### Finding the biaxial strain in the (0001) plane at which LaY4N5 (R-3m) attains a chosen maximum zone-centre phonon frequency without LO shift

I sought the biaxial strain in the (0001) plane at which the maximum zone-centre phonon frequency without LO shift of LaY4N5 (R-3m) reaches 557.76 cm⁻¹ within 1.00 cm⁻¹, using PET-MAD-S 1.6 calculations in UPET 0.3.1. Calculations can be carried out only at the following settings: -1, 0, +1 and +2 %.

The first run, at 0 %, gave 549.05 cm⁻¹. The result is too low, but one point cannot show the direction of change, so I added a run at +1 %. This gave 540.63 cm⁻¹.

A linear estimate from the last two runs places the target near -1.0 %. I therefore ran at -1 %, the closest setting available, and obtained 557.63 cm⁻¹. This is close enough to 557.76 cm⁻¹ to fall within the tolerance, so no further runs were needed.